You vary the thickness of a film with (100) faces for TaNbN2 (Imm2) until its work function comes to 3.65 eV within 0.01 eV. The calculations run in SIESTA with WC. A separate PBEsol relaxation fixed the crystal structures before this step. You can run the calculation only at 4.4, 5.9, 7.3 and 8.8 Å.

The first run, at 8.8 Å, gives 3.93 eV. The first value is too high, and the setting behind it already lies at the edge of the range. The remaining candidates all lie on one side, and 5.9 Å comes next. It yields 3.86 eV. The result approaches the target without reaching it, so 4.4 Å comes next and gives 3.65 eV. The value is within the tolerance, and the search ends after three runs.